This entry seeks the biaxial strain in the (010) plane at which Mg2Zn2CdTe5 (Imm2) has an in-plane stress of 1.16 GPa. A deviation of 0.10 GPa is accepted. The runs use PBEsol in the unnamed code. Only the settings -1.5, -0.75, +0.75 and +1.5 % are available for runs.

The first run, at -1.5 %, gives -1.09 GPa. It is known that more stretching needs more tensile stress. The value reached so far is too low. The next run therefore uses +0.75 %. Its result is 0.55 GPa. A linear estimate from the last two runs puts the target near +1.59 %. The run is made at +1.5 %, the closest setting. The result is 1.09 GPa. This value counts as a match for the target of 1.16 GPa. The search ends here.